Sought is the biaxial strain in the (001) plane at which NiPtS2 (Pmmm) has a mean nearest-neighbour distance of 2.204 Å, within 0.002 Å. Calculations with PBEsol in VASP are used. Runs are restricted to -3, -1.5, 0, +1.5 and +3 %, and no other settings can be used.

The first run, at +3 %, gives 2.218 Å.

It is known that stretching a crystal usually moves its atoms apart. With the current value too high, +1.5 % was therefore chosen next, and 2.209 Å was obtained.

From a straight line through the last two results, the target is expected at about +0.7 %. The run at 0 %, the nearest possible, gives 2.201 Å.

The target of 2.204 Å is bracketed by the adjacent settings 0 % and +1.5 %, neither of which is close enough. The best available result is therefore 2.201 Å, from 0 %. A straight line between the two results reaches 2.204 Å at approximately +0.6 %.